Searching sheets that contain tellurium for a target electron affinity

Using rVV10 in VASP, the electron affinity was computed candidate by candidate to find, among 8 sheets that contain tellurium, one at 3.8 eV within 0.1 eV.

The mean nearest-neighbour distance of each candidate, known from earlier calculations, is listed below.

| candidate | form | mean nearest-neighbour distance (Å) |
|---|---|---|
| WTeSe | 2 layers | 2.651 |
| MoTe2 | 4 layers | 2.770 |
| SiTe2 | 2 layers | 2.564 |
| WMoTe3S | 2 layers | 2.603 |
| WTe2 | 2 layers | 2.773 |
| Bi2Te3 | single layer | 3.153 |
| SnSb2Te4 | 2 layers | 3.124 |
| GeBi2Te4 | single layer | 3.071 |

Previous results on sheets that contain tellurium showed the mean nearest-neighbour distance and the electron affinity mostly rising together, those with a larger mean nearest-neighbour distance having a larger electron affinity. This guided the search.

First, 4.4 eV was obtained for GeBi2Te4. To lower the result, we selected WTeSe, whose mean nearest-neighbour distance of 2.651 Å was smaller, and obtained 3.5 eV. A linear estimate from the last two results indicated a mean nearest-neighbour distance of about 2.791 Å. The nearest remaining candidate, WTe2 (2.773 Å), yielded 3.8 eV. The search among crystals ended here, as this candidate matched the target within the tolerance.